Among 16 crystals of space group Fm-3m, we look for one whose formation energy is -0.770 eV/atom, allowing 0.100 eV/atom. Each candidate's formation energy is calculated in turn using r2SCAN in VASP 6.6.1. Earlier calculations provide the mean nearest-neighbour distance for each of the candidates, which we collect in the table below.

| candidate | mean nearest-neighbour distance (Å) |
|---|---|
| Ba2FePbO6 | 2.1538 |
| Li3Sb | 2.8308 |
| K2CaMgF6 | 2.1941 |
| Ba2RuSnO6 | 2.1967 |
| Rb2SnCl6 | 2.7015 |
| Sr2GePbO6 | 2.1047 |
| SrCaSn2Se6 | 2.8472 |
| Ba2NiWO6 | 2.1368 |
| NbW3 | 2.7627 |
| Li2TaNbO6 | 2.1284 |
| Sr2LiReO6 | 2.0783 |
| BaSrHf2O6 | 2.2390 |
| Na3Au | 3.1371 |
| Cs2SnF6 | 2.2631 |
| Sr2ZnWO6 | 2.1125 |
| Ba7Sr | 4.5255 |

Among crystals of space group Fm-3m, a larger mean nearest-neighbour distance has mostly gone together with a higher formation energy in earlier results. This trend, which we apply only within crystals of space group Fm-3m, guides our choice. The first candidate is Na3Au, whose formation energy comes out at -0.182 eV/atom. The value is too high. A smaller mean nearest-neighbour distance should help, so we take Li3Sb, whose mean nearest-neighbour distance is 2.8308 Å, and obtain -0.753 eV/atom. This crystal satisfies the target of -0.770 eV/atom, which ends the search.